The task was to find a crystal with an electron affinity of 1.858 eV, within 0.200 eV, among 12 films with (11-20) faces that contain oxygen. Calculations used HSE06@PBE in GPAW, one crystal after another. A prior relaxation with PBEsol supplied the crystal structures.

Earlier calculations gave the band gap of each candidate. The table lists them.

\begin{tabular}{lrrr}
\hline
candidate & crystal structure & film & band gap (eV) \\
\hline
Y3Al3Se2O7(11-20) & – & 8 Å, Se at the surface & 3.8 \\
Zn5Cd3Sn2O10(11-20) & – & 8 Å, Sn at the surface & 2.2 \\
Li2NbBiO6(11-20) & R-3 & 10.4 Å & 2.4 \\
LaAgO2(11-20) & R-3m & 3.8 Å & 4.0 \\
Li2In2S3O(11-20) & – & 8 Å, O at the surface & 3.4 \\
MgO(11-20) & P6\_3/mmc & 8.7 Å & 4.6 \\
Mg2Zn5Cd3O10(11-20) & – & 8 Å, Mg at the surface & 2.7 \\
Mg5Zn5Se6O4(11-20) & – & 10 Å, O at the surface & 2.8 \\
Zn2Cd2S3O(11-20) & – & 8 Å, O at the surface & 3.0 \\
LaLuY2O6(11-20) & P3m1 & 7.4 Å & 4.3 \\
Zn3CdO4(11-20) & P3m1 & 4.9 Å & 2.9 \\
SrBiSbO6(11-20) & P312 & 10.9 Å & 2.8 \\
\hline
\end{tabular}

Earlier results for films with (11-20) faces that contain oxygen showed a pattern. Those with a larger band gap mostly had a smaller electron affinity. This guided the choice.

First came Li2NbBiO6(11-20). Its electron affinity was 6.004 eV.

This was too high. We picked MgO(11-20), with a larger band gap of 4.6 eV. The result was 1.960 eV.

This was the one. It met the target of 1.858 eV, and the search ended after two runs.